This search concerns Te (P3_221): which biaxial strain in the (11-20) plane gives a volume per atom of 31.0 Å³, within 0.1 Å³? Each run is a PBE+D3(BJ) calculation in GPAW. We can only run the calculations at -2, -1, 0, +1 and +2 %.

The first run, at 0 %, gives 31.7 Å³. The current value is too high. From physics, stretching a crystal usually gives it more volume. That points us to -2 %, and the run gives 31.0 Å³. That result is close enough to the target of 31.0 Å³, and we stop after two runs.